# Selecting among films with (110) faces by ionisation energy

Among 11 films with (110) faces, we look for one with an ionisation energy of 7.6 eV, to within 0.1 eV. Candidates are calculated one after another with PBE+D3(BJ) in GPAW. The geometries are those obtained by relaxing each crystal with PBEsol. From earlier calculations, the candidates have the following band gaps:

```
candidate	crystal structure	film	band gap (eV)
ZnBeO2(110)	I-42d	9.0 Å	2.78
MgSiN2(110)	I-42d	9.8 Å	2.66
MgCdTe2(110)	I-42d	11.4 Å	1.94
InP(110)	zinc blende	12.5 Å	1.13
SiCO4(110)	C222_1	13.3 Å	2.87
SiO2(110)	rutile	8.9 Å	3.63
GaCuSe2(110)	I-42d	4.0 Å	1.93
GaSb(110)	zinc blende	13.0 Å	0.44
GaP(110)	zinc blende	5.8 Å	0.41
ZnS(110)	zinc blende	7.6 Å	2.58
K2SiF6(110)	Fm-3m	11.5 Å	6.89
```

For films with (110) faces, earlier results link band gap and ionisation energy: where the band gap is larger, the ionisation energy is mostly higher. This trend guides the choice.

For the first candidate, GaSb(110), the result is 4.5 eV.

Too low, so we move to a larger band gap. For SiO2(110), with 3.63 eV, the result is 7.7 eV.

Its value matches the target of 7.6 eV within the tolerance, so this is the crystal we were looking for.